Calculations with PET-OMat-S in UPET are used to determine the thickness of a film with (100) faces at which the surface energy of RhTe2 (Pnnm) equals 0.841 J/m², within 0.005 J/m². Calculations can be carried out at the following settings only: 5.4, 8.1, 10.8 and 13.5 Å.

At 10.8 Å, the calculation yields 0.738 J/m².

This is too low, and from a single run the direction of the next step cannot be known. A second run is therefore made at 8.1 Å, giving 0.761 J/m².

The last step went in the right direction but not far enough, so the setting is moved further, to 5.4 Å. This gives 0.841 J/m².

This is within the tolerance, and the search is ended.

The runs are collected in the following table, in the order in which they were made.

| thickness (Å) | surface energy (J/m²) |
|---|---|
| 10.8 | 0.738 |
| 8.1 | 0.761 |
| 5.4 | 0.841 |